Crystals that contain silicon: selection by effective hole mass

Using PBEsol in VASP, the effective hole mass is calculated for candidates from a set of 10 crystals that contain silicon, one after another, until one reaches 1.47 mₑ within 0.03 mₑ.

For each candidate, the band gap has already been calculated. These values are given in the table that follows.

```
candidate           band gap (eV)
SiGe2SnO8 (Cmmm)            1.785
Ca2AgAu3Si2S8 (P2)          0.731
SiGeP2O (Cc)                1.048
TiSi3O8 (R3m)               4.263
Sr2SiGeO6 (Pmma)            1.041
Li2SiN2 (I4/mmm)            0.722
SnSiO4 (Pmmm)               1.714
Si3GeO8 (P2)                4.184
LiCdAgSiSe4 (I-4)           1.070
SiPbB2O6 (R-3)              4.460
```

Earlier results for crystals that contain silicon indicate that the band gap and the effective hole mass mostly rise together. Candidates with a larger band gap are therefore expected to have a larger effective hole mass. The first calculation is made for SiGeP2O and yields 0.65 mₑ. The result lies below the target, so the search turns to SiPbB2O6, whose band gap of 4.460 eV is larger. Its calculated value is 1.46 mₑ. This crystal meets the target of 1.47 mₑ within the tolerance, and the search ends after two runs.